Calculations with PBE+D3 in GPAW are used to find, among 9 crystals that contain tellurium, a crystal with a minimum direct gap of 1.153 eV, within 0.080 eV. The candidates are treated one at a time. Values of the mean atomic mass, available beforehand for every candidate, are collected in the table below.

```
candidate      structure  mean atomic mass (u)
MgCd2Te3            P3m1                 105.3
Mg2TeS               R3m                  52.1
CdTe              P6_422                 120.0
GaIn3TeSe3          P3m1                  97.3
Ga4Te3S             P3m1                  86.7
BeCd2Te3            P3m1                 102.8
K2Te        antifluorite                  68.6
Li2Te       antifluorite                  47.2
InTe                 R3m                 121.2
```

For crystals that contain tellurium, previous results suggest that the mean atomic mass and the minimum direct gap tend to move in opposite directions: those with a higher mean atomic mass mostly have a smaller minimum direct gap. This serves as a guide in the present search.

Starting with Li2Te, the calculated minimum direct gap is 3.346 eV. This value is too high, so a crystal with a higher mean atomic mass is considered next: MgCd2Te3, whose mean atomic mass is 105.3 u. It gives 1.143 eV. The result matches the target of 1.153 eV within the tolerance, so this crystal is identified as the one sought.